Among 13 sheets that contain selenium, a crystal with an electron affinity of 4.139 eV (tolerance 0.060 eV) is sought. Each candidate is calculated separately with PBEsol+D3(BJ) in GPAW 26.7.0. Structures used in these calculations had been relaxed with PBE+D3(BJ).

For each candidate, the band gap from earlier calculations is as follows.

| candidate | form | band gap (eV) |
|---|---|---|
| Bi2Sb4Te6Se3 | single layer | 0.8 |
| Sb2Te2Se | 3 layers | 0.2 |
| BiSbSe3 | 2 layers | 0.4 |
| SnSeS | single layer | 0.9 |
| Bi2TeSe2 | 2 layers | 0.7 |
| Ga2SeS | 4 layers | 1.4 |
| Sb4Se3S3 | 2 layers | 0.3 |
| GeAsSe | single layer | 1.9 |
| GaSe | 4 layers | 1.1 |
| GeSn2Se6 | single layer | 0.3 |
| BiSb3Te5Se | 2 layers | 0.4 |
| InSe | turned 180°, Se over a hollow | 0.9 |
| SnSe2 | 5 layers | 0.5 |

For sheets that contain selenium, earlier results indicate that band gap and electron affinity mostly move in opposite directions: a larger band gap goes with a smaller electron affinity. This relation is used to select candidates. Starting with Sb4Se3S3, the calculation yields an electron affinity of 5.111 eV. Above target. Selecting a larger band gap: SnSeS, band gap 0.9 eV, result 5.131 eV. SnSeS moves the result in the wrong direction. The rule based on band gap does not hold in this case, and the search is continued. To lower the result, GeAsSe is chosen, whose band gap is larger (1.9 eV). Its value is 3.516 eV. From a linear estimate, the target corresponds to a band gap near 1.5 eV. Ga2SeS, with 1.4 eV, is the nearest remaining choice and gives 4.136 eV. The result agrees with the target of 4.139 eV within the tolerance. This crystal is therefore the one sought, found after four runs.